This workflow looks for the pressure that brings the density of FeCo (Cmmm) to 8.78 g/cm³, allowing a deviation of 0.01 g/cm³, and answers the question with PBEsol calculations in the unnamed plane-wave code. Runs are possible only at the following settings: -2, -1, 0, 0.3, 0.7, 1.5, 3, 5, 7.5 and 10 GPa.

At 0 GPa, the starting point, the result is 8.73 g/cm³. The value obtained so far is too low. Because pressure raises the density, the search moves to 3 GPa, which gives 8.84 g/cm³. A straight line through the last two runs reaches the target at about 1.36 GPa. The nearest available setting is 1.5 GPa, which gives 8.78 g/cm³. This meets the target within the allowed tolerance, and the search ends with three runs in total.